**Search among crystals of space group P2/m for a set formation energy**

Which of these 10 crystals of space group P2/m has a formation energy of -0.4523 eV/atom, within 0.0300 eV/atom? We calculate the formation energy one candidate at a time, using PET-OMat-S in UPET 0.3.1.

Mean nearest-neighbour distance for each candidate, known from earlier calculations:

<table>
<tr><th>candidate</th><th>mean nearest-neighbour distance (Å)</th></tr>
<tr><td>Co2CuAg</td><td>2.5831</td></tr>
<tr><td>LaAlInAu3</td><td>2.8423</td></tr>
<tr><td>CoNi2RuSi8</td><td>2.3433</td></tr>
<tr><td>HfNb7N8</td><td>2.1907</td></tr>
<tr><td>Co2NiAuSn4</td><td>2.5927</td></tr>
<tr><td>Co2NiPtSi8</td><td>2.3280</td></tr>
<tr><td>HfW2N3</td><td>2.1721</td></tr>
<tr><td>Li4YNbN4</td><td>2.0592</td></tr>
<tr><td>NiPdTe2Se2</td><td>2.4971</td></tr>
<tr><td>Al5Co2NiIr2</td><td>2.5090</td></tr>
</table>

Earlier results on crystals of space group P2/m are used here. In that group, the formation energy is mostly higher where the mean nearest-neighbour distance is larger.

NiPdTe2Se2 is calculated first and gives -0.2802 eV/atom.

The result is above target. We move to a smaller mean nearest-neighbour distance and pick CoNi2RuSi8 (2.3433 Å). Result: -0.3738 eV/atom.

Linear estimate from the last two results: mean nearest-neighbour distance near 2.2143 Å. Closest remaining candidate: HfNb7N8, at 2.1907 Å. Result: -1.0532 eV/atom.

The last two results, on a straight line, point to a mean nearest-neighbour distance of about 2.3257 Å. Co2NiPtSi8 (2.3280 Å) is nearest and gives -0.4338 eV/atom.

This crystal fits the target -0.4523 eV/atom. The search ends here, after four runs.